At what strain along [001] under uniaxial stress does the band gap of TiO2 (P4_2/mnm) come to 3.123 eV, within 0.005 eV? To answer this, we carried out G0W0@LDA calculations with ABINIT. The geometries entering these calculations come from a prior relaxation with PBEsol. The setting can take only the values 0, +1, +2 and +3 %, and no other values were available for the calculations.

A first run at 0 % gives 3.190 eV. Because the first run was made at an extreme setting and its value came out too high, the search can move in one direction only. With +2 %, the result is 3.122 eV. The result falls within the tolerance, which completes the search after two runs. If one interpolates between the runs, 3.123 eV is reached exactly at roughly +1.97 %.